Using VASP at the PBE level, we searched for the biaxial strain in the (0001) plane giving Si3N4 (P31c) a volume per atom of 10.681 Å³, within 0.020 Å³. Calculations can only be run at the following settings: -2.25, -1.5, -0.75 and 0 %.

The first run, at -2.25 %, gives 10.337 Å³.
The current value is too low. As stretching a crystal usually gives it more volume, -0.75 % is the sensible next step, and it gives 10.561 Å³.
The last two points, joined by a straight line, meet the target at about +0.05 %. We used 0 %, the nearest setting, which gives 10.676 Å³.
This is close enough to 10.681 Å³, and the search ends after three runs.